14 gold-doped crystals that contain tellurium are candidates. Target change in volume per atom: -0.9 %, within 0.1 %. Each is calculated in turn with r2SCAN in the unnamed plane-wave code. The table gives the distance to the site's neighbours of each candidate, taken from earlier calculations.

```
candidate      crystal structure                      defect  mean distance to neighbours (Å)
ZnCuAgSnTe4                  I-4  Au-doped, cell of 40 atoms                            2.730
HgZnTe2                      R3m  Au-doped, cell of 28 atoms                            2.737
Cu2HgSiTe4                 I-42m  Au-doped, cell of 40 atoms                            2.735
ZnCu2SiTe4                 I-42m  Au-doped, cell of 32 atoms                            2.711
CdCuAgSiTe4                  I-4  Au-doped, cell of 40 atoms                            2.755
Ag2HgSiTe2Se2                 C2  Au-doped, cell of 32 atoms                            2.726
ZnCu2GeTe4                   I-4  Au-doped, cell of 40 atoms                            2.689
Mg2Zn4Te3S3                   Cm  Au-doped, cell of 36 atoms                            2.711
ZnCd3Te2S2                  Cmm2  Au-doped, cell of 32 atoms                            2.631
Zn3Cd3TeSe5                 P3m1  Au-doped, cell of 48 atoms                            2.611
PbTe                   rock salt  Au-doped, cell of 32 atoms                            3.089
GeSn4Te5                      I4  Au-doped, cell of 40 atoms                            2.980
MgZn2Hg2Te5                I-4m2  Au-doped, cell of 50 atoms                            2.739
Ag2SiTe3                  Cmc2_1  Au-doped, cell of 36 atoms                            2.750
```

The choice is guided by earlier results for gold-doped crystals that contain tellurium: where the distance to the site's neighbours is larger, the change in volume per atom is mostly smaller.

Run 1 is Au-doped HgZnTe2, with change in volume per atom at 0.0 %. To bring the result down, Au-doped GeSn4Te5 was tried, having a larger distance to the site's neighbours of 2.980 Å. It gives -1.6 %. That is too low, so the next candidate has a smaller distance to the site's neighbours: Au-doped CdCuAgSiTe4, with 2.755 Å. It gives -0.9 %. This crystal lies within tolerance of the target, and the search is complete.